Among 16 point defects in crystals that contain carbon, we want one whose change in volume per atom comes to −1.0 %, within 0.1 %. The calculations use PET-MAD-S 1.6 in UPET, one candidate at a time.

Here is the distance to the site's neighbours for each candidate, as found in earlier calculations:

| candidate | crystal structure | defect | mean distance to neighbours (Å) |
|---|---|---|---|
| TiC | rock salt | Hf-doped, cell of 32 atoms | 2.2309 |
| Ti4NbAl2C3 | R3m | 25% V | 2.0427 |
| Ta3SiC4 | P-43m | 16.7% Ga | 2.0702 |
| Ti2AlC | P6_3/mmc | Ga-doped, cell of 32 atoms | 2.9648 |
| TaNbVC3 | P3m1 | Mo-doped, cell of 24 atoms | 2.1802 |
| Hf2Ti4C3N3 | C2 | S-doped, cell of 36 atoms | 2.3841 |
| Ta3Mo2C5 | C2/m | Zr-doped, cell of 30 atoms | 2.2821 |
| HfNb2CN2 | P-3m1 | 25% Zr | 2.3337 |
| MoSi7C8 | R3m | 12.5% N | 1.8985 |
| ZrTiC2 | R-3m | Na-doped, cell of 28 atoms | 2.4125 |
| NbInC2 | P6_3mc | P-doped, cell of 32 atoms | 2.4299 |
| TiMoC | P3m1 | B-doped, cell of 27 atoms | 2.1566 |
| ZrHfCN | R3m | Ge-doped, cell of 28 atoms | 2.5007 |
| Ti2C | R-3m | F-doped, cell of 36 atoms | 2.2201 |
| Si4SnC5 | I-4m2 | N-doped, cell of 50 atoms | 1.9299 |
| SnC | P6_3mc | Sb-doped, cell of 32 atoms | 2.1625 |

Earlier results tell us something useful about point defects in crystals that contain carbon: when the distance to the site's neighbours is larger, the change in volume per atom is mostly larger as well. This guides which candidate we pick. Our first candidate, S-doped Hf2Ti4C3N3, gives 2.7 %. Since the result is too high, the next candidate should have a smaller distance to the site's neighbours. We take MoSi7C8 with 12.5% N (1.8985 Å) and get −1.0 %. This is the one we were after, with the target of −1.0 % met, and the search ends after two runs.